PET-MAD-S 1.6 calculations with UPET locate the biaxial strain in the (001) plane giving ZnSnAs2 (I-42d) a volume per atom of 25.6 Å³ (tolerance 0.1 Å³). The accessible settings are restricted to -1, -0.5, 0, +0.5 and +1 %.

The run at 0 % returns 25.3 Å³. With the value too low, the next step follows from physics: stretching a crystal usually gives it more volume. Hence +1 %, giving 25.6 Å³. This satisfies the tolerance, and the search is complete after two runs.